### Which of the crystals of four elements has the wanted density of states near the Fermi level

We search 8 crystals of four elements for a density of states near the Fermi level of 0.50 states/eV per atom, allowing 0.01 states/eV per atom. The candidates are calculated one after another with HISS, using the unnamed code. Before these calculations, the structures had been relaxed with r2SCAN. Below, each candidate is listed with its mean atomic mass, which is known beforehand.

| candidate | structure | mean atomic mass (u) |
|---|---|---|
| Al5Co2NiIr2 | P2/m | 69.6 |
| Ba2ScSnO6 | Fm-3m | 53.4 |
| Ba2ScTiO6 | Fm-3m | 46.3 |
| Hf2Ti2C3N | R-3m | 62.8 |
| Al4CoNiRu2 | I4/mmm | 53.5 |
| WMoSi2Ge2 | Amm2 | 80.2 |
| Ba2ScHfO6 | Fm-3m | 59.4 |
| Ba2ScZrO6 | Fm-3m | 50.7 |

In crystals of four elements, as earlier results show, the density of states near the Fermi level is mostly lower where the mean atomic mass is higher. This points to which candidate to take. Our first choice is Al4CoNiRu2, and its density of states near the Fermi level is 0.27 states/eV per atom. The value falls short of the target, which points to a crystal with a lower mean atomic mass. Ba2ScTiO6 has 46.3 u, and its calculation gives 0.53 states/eV per atom. A straight line through the last two results puts the target at a mean atomic mass of about 47.1 u. Among the remaining candidates, Ba2ScZrO6 comes nearest, with 50.7 u, and gives 0.50 states/eV per atom. Since this result lies within the tolerance, this crystal is the one sought.